# Matching a target minimum optical phonon frequency within crystals with the half-Heusler structure

We search 12 crystals with the half-Heusler structure for a minimum optical phonon frequency of 252 cm⁻¹, within 3 cm⁻¹, with one HSE06 calculation in VASP per candidate.

Previously calculated mean nearest-neighbour distances of the candidates are given in the table below.

```
candidate	mean nearest-neighbour distance (Å)
HfPdSn	2.729
NbRuBi	2.698
MgAuSb	2.800
MgInSb	3.058
TaIrSi	2.555
ZrPdSn	2.745
TaIrSn	2.674
TiPdSn	2.660
TaIrGe	2.585
NbRuP	2.504
ZrIrSb	2.729
HfIrSb	2.715
```

Among crystals with the half-Heusler structure, a larger mean nearest-neighbour distance has mostly gone with a lower minimum optical phonon frequency in earlier results. The choice is guided by this.

We start with HfPdSn, whose minimum optical phonon frequency comes out as 153 cm⁻¹. The value falls short of the target, so NbRuP, with a smaller mean nearest-neighbour distance of 2.504 Å, comes next and gives 254 cm⁻¹. This is within tolerance: NbRuP gives 254 cm⁻¹, found in two runs.